## Computational search for a given bulk modulus in crystals that contain scandium

From a set of 13 crystals that contain scandium, a crystal with a bulk modulus of 121 GPa, within 4 GPa, is to be found by successive PET-OMAD-S calculations with UPET.

The following table lists the candidates together with their mean nearest-neighbour distance, taken from earlier calculations.

| candidate | structure | mean nearest-neighbour distance (Å) |
|---|---|---|
| Sc4CuRu3 | Im-3m | 2.748 |
| Sc3Rh2Ru | P-3m1 | 2.741 |
| ScAu | CsCl type | 2.904 |
| YSc2N3 | P2/m | 2.277 |
| Sc3Ga2InN6 | C2/m | 2.169 |
| Sc2Ru2SiGe | Pmn2_1 | 2.538 |
| ScAl3N4 | Pm-3m | 2.094 |
| ScAlAg2 | Heusler | 2.818 |
| RbScS2 | R-3m | 2.754 |
| ScVSiGe | Pm | 2.510 |
| Sc3CuAu2Si3 | Amm2 | 2.553 |
| Sc2Al2InN5 | C2/m | 2.115 |
| ScPdSi | Pnma | 2.565 |

For crystals that contain scandium, it is known from earlier results that the bulk modulus is mostly lower where the mean nearest-neighbour distance is larger. This relation is applied when candidates are chosen.

The search begins with ScVSiGe, for which a bulk modulus of 127 GPa is calculated. The result lies above the target, and the next candidate is therefore Sc3CuAu2Si3, whose mean nearest-neighbour distance is larger at 2.553 Å. A value of 120 GPa is obtained. This result is within the tolerance, so this crystal was identified as the one sought.